# Volume per atom of GaIn2Sb2As (Pmn2_1) as a function of strain along [100] under uniaxial stress

Aim: find the strain along [100] under uniaxial stress at which GaIn2Sb2As (Pmn2_1) has a volume per atom of 29.46 Å³, within 0.02 Å³. Method: LDA, run in CP2K 2026.2. Runs are possible only at -1.2, 0, +1.2 and +2.4 %.

The first run, at 0 %, gives 29.62 Å³.

-1.2 % is tried next because the value so far is too high and stretching a crystal usually gives it more volume. The result is 29.45 Å³. That is within the tolerance, so the search ends here.